Finding the thickness of a film with (111) faces that gives Al3Co (Cu3Au type) the wanted work function

Question for this entry: at which thickness of a film with (111) faces does the work function of Al3Co (Cu3Au type) come to 4.549 eV (within 0.010 eV)? I answer it with LDA runs in Quantum ESPRESSO 7.5. For this, I am restricted to runs at 4.3, 6.5, 8.6 and 10.8 Å.

At 8.6 Å the result is 4.467 eV.
Too low. With a single point I cannot tell the direction, so I tried 6.5 Å as well and got 4.549 eV.
Close enough to 4.549 eV. Search done.